We searched 11 crystals of four elements for one with a formation energy of −0.74 eV/atom, to within 0.08 eV/atom. Candidates were calculated one after the other with PBEsol in Quantum ESPRESSO. We list below the mean atomic mass of all candidates, which is known beforehand.

```
candidate           mean atomic mass (u)
Ba2ScBiO6 (P4/mmm)                    62
Zr3HfWC5 (R3m)                        70
Co2Ni2RuSi10 (R3m)                    41
ReW2MoO12 (P4mm)                      53
ZrTiGe2O6 (Pmm2)                      38
SrGeTeO6 (P312)                       43
Cd6Te2SeS3 (Pmm2)                     92
TiNbCrN3 (P3m1)                       39
HfCoNiSi2 (F222)                      70
Ca2VFeO6 (P4/mmm)                     28
Sr2ScNbO6 (P4/mmm)                    41
```

In earlier results for crystals of four elements, the mean atomic mass and the formation energy mostly rise together, so that a higher mean atomic mass goes with a higher formation energy. We use this to pick candidates.

We started with Ca2VFeO6, which gives −2.49 eV/atom.

The value lies below the target. A crystal with a higher mean atomic mass is therefore next: Ba2ScBiO6, whose mean atomic mass is 62 u. It gives −2.43 eV/atom.

This is below the target, so we turned to Cd6Te2SeS3, whose mean atomic mass of 92 u is higher. Its result is −0.50 eV/atom.

The value lies above the target. A crystal with a lower mean atomic mass is therefore next: Zr3HfWC5, whose mean atomic mass is 70 u. It gives −0.76 eV/atom.

This crystal satisfies the target of −0.74 eV/atom, which ends the search.